We look for the biaxial strain in its plane at which VClO (single layer) has a density of states near the Fermi level of 0.895 states/eV per atom. A deviation of up to 0.010 states/eV per atom is accepted. Each run is a vdW-DF-C09 calculation with SIESTA 5.4.2. The list of possible settings is fixed: -2, -1, 0, +1 and +2 %. Runs at other settings are not possible.

Run 1 is at 0 % and gives 0.826 states/eV per atom.

The result lies below the target. A second run at -2 % should show the direction. It gives 0.981 states/eV per atom.

From a linear estimate, the target lies at about -0.9 %. We pick -1 %, the nearest available setting, and get 0.898 states/eV per atom.

This value is close enough to the target of 0.895 states/eV per atom. The search took three runs.